## Finding the pressure at which ZnCdF4 (Cmmm) reaches a target band gap

I ask at which pressure the band gap of ZnCdF4 (Cmmm) reaches 3.217 eV, within 0.003 eV, and answer this with PBEsol+D3 calculations in SIESTA. Only the settings 0, 3, 6, 9 and 12 GPa could be computed, so the answer has to be chosen from among them.

A first calculation at 9 GPa results in 3.226 eV. This is too high, and a single run does not show which direction to take, so I run a second calculation at 3 GPa. It gives 3.192 eV. Because the target falls between the values at 3 GPa and 9 GPa, the next run is at 6 GPa. The result is 3.211 eV. Neither 6 GPa nor 9 GPa reaches 3.217 eV within the tolerance, although these neighbouring settings enclose it. I therefore report 6 GPa, whose result of 3.211 eV is the closest. From a linear interpolation between the two results, the target would be met at about 7.2 GPa.